Goal: the biaxial strain in the (001) plane at which the Young's modulus of Ge (diamond) reaches 107.8 GPa, within 0.7 GPa. Calculations with PBEsol in Quantum ESPRESSO 7.5 answer this. Calculations can be run at -2.4, -1.2, 0, +1.2 and +2.4 % and at no other settings.

We start at 0 % and obtain 116.1 GPa. Too high. One point gives no direction, so the second run is at +2.4 %, giving 107.4 GPa. The target, 107.8 GPa, is met within tolerance. Search complete. By interpolation, the value would be exactly 107.8 GPa at about +2.29 %.